This search looks for the biaxial strain in the (0001) plane that brings the density of Al5Ni2 (R-3m) to 4.173 g/cm³, to within 0.008 g/cm³, using PET-OMat-S calculations in UPET. Calculations can be performed at -0.8, 0, +0.8 and +1.6 % only.

At 0 %, the first run yields 4.222 g/cm³. It is known that stretching a crystal usually lowers its density. As the value so far is too high, +1.6 % is the appropriate next setting. It yields 4.121 g/cm³. The last two runs define a straight line that meets the target at about +0.78 %. The nearest possible setting, +0.8 %, yields 4.171 g/cm³. This is within the tolerance of the target, and the search ends after three runs.

All runs from the steps above are collected in the following table in chronological order.

| strain (%) | density (g/cm³) |
|---|---|
| 0 | 4.222 |
| 1.6 | 4.121 |
| 0.8 | 4.171 |